The aim is a shear modulus of 30.70 GPa for BaS (rock salt), within 0.60 GPa, and the share of S replaced by O needed for it is determined by calculation (PBEsol, VASP). Runs are possible at 0, 25, 50, 75 and 100 % and at no other settings.

A first run was made at 0 %, giving 25.98 GPa. Since the first run, at an extreme setting, gave a value that was too low, the settings on one side only are left. The next run is made with 25 %, giving 27.93 GPa. The linear estimate based on the last two runs is about 61 %. Since 50 % is the nearest available setting, it was chosen, giving 30.34 GPa. This agrees with the target of 30.70 GPa within the tolerance. The search is therefore completed, after three runs.